The target is a mean nearest-neighbour distance of 2.409 Å ± 0.001 Å for ZnAl2Se4 (I-42m). The biaxial strain in the (110) plane is varied and each setting is evaluated with PBEsol in the unnamed plane-wave code. Calculations are available only at the following settings: -2, -1, 0, +1 and +2 %.

The first setting, −2 %, yields 2.402 Å.

The current value is too low. Since stretching a crystal usually moves its atoms apart, the next run uses −1 % and gives 2.409 Å. This agrees with the target within the tolerance. The search ends after two runs.